Tuning the lattice parameter a of Ta5NbN6 (R3) by pressure

For Ta5NbN6 (R3), the pressure is sought at which the lattice parameter a equals 5.39 Å within a tolerance of 0.01 Å. The lattice parameter a is calculated with PBEsol using VASP. Calculations are available only at 0, 3, 6, 9 and 12 GPa.

A first calculation at 12 GPa yields 5.31 Å. Because pressure usually shortens the lattice parameters, a value that is too low points to 6 GPa as the next setting. This run gives 5.36 Å. On a linear estimate from the last two points, the target would be met at about 2.4 GPa. A run at 3 GPa, the nearest setting available, gives 5.39 Å. The value is thus close enough to the target of 5.39 Å, and the search concludes.